Search among crystals that contain bismuth for a specified elastic constant C11

The task is to find, among 12 crystals that contain bismuth, one whose elastic constant C11 equals 43.57 GPa within 10.00 GPa. Each candidate is calculated in turn with SevenNet at the SevenNet-l3i5 level.

Earlier calculations have given the mean nearest-neighbour distance for every candidate. These values are collected below.

```
candidate,mean nearest-neighbour distance (Å)
LaGa2BiO6 (P4/mmm),2.111
LiAg2Bi (Heusler),3.003
Al2RuBiO6 (R3),1.952
Ti2RuBiO6 (R3),2.029
Sc2AlBiO6 (P-6m2),2.053
KBiO2 (R-3m),2.547
NaNb2BiO6 (Fm-3m),2.195
AlIn3Bi4 (P-43m),2.882
GaBiO3 (P6_3/mmc),2.038
GaPd3BiS2 (R-3m),2.526
Al2BiP (R-3m),2.677
Na2Ca6BiSbO12 (R-3),2.175
```

In earlier results for crystals that contain bismuth, the mean nearest-neighbour distance and the elastic constant C11 mostly change in opposite directions: a larger mean nearest-neighbour distance is accompanied by a lower elastic constant C11. The choice of candidates follows this trend. The first candidate is Sc2AlBiO6, and its elastic constant C11 comes out as 168.83 GPa. Since the result is too high, a larger mean nearest-neighbour distance is required. The candidate GaPd3BiS2 (2.526 Å) gives 70.46 GPa. A straight line through the last two results puts the target at a mean nearest-neighbour distance of about 2.655 Å. Of the remaining candidates, Al2BiP comes nearest (2.677 Å) and gives 100.56 GPa. Contrary to the rule of thumb, the result for Al2BiP moved away from the target. The mean nearest-neighbour distance is therefore not a sufficient guide, and the search is continued. As the value lies above the target, AlIn3Bi4 is selected, having a larger mean nearest-neighbour distance of 2.882 Å. It gives 41.12 GPa. The target, 43.57 GPa, is met by this crystal, which is therefore the one sought.